# Exercise: setting the lattice parameter a of Al5Ga3Sb4As4 (Cm) by changing the share of Ga replaced by In

In this exercise, we look for the share of Ga replaced by In at which Al5Ga3Sb4As4 (Cm) has a lattice parameter a of 14.762 Å, to within 0.020 Å. The calculations use HSE06 in the unnamed code. In this exercise, calculations are limited to 0, 33.3, 66.7 and 100 %.

We start at 100 % and get 14.878 Å. Our first run sat at the end of the range of settings, and its value came out too high. Only settings on one side remain, so we try 66.7 % next, which gives 14.762 Å. This is within the tolerance, so the search ends here.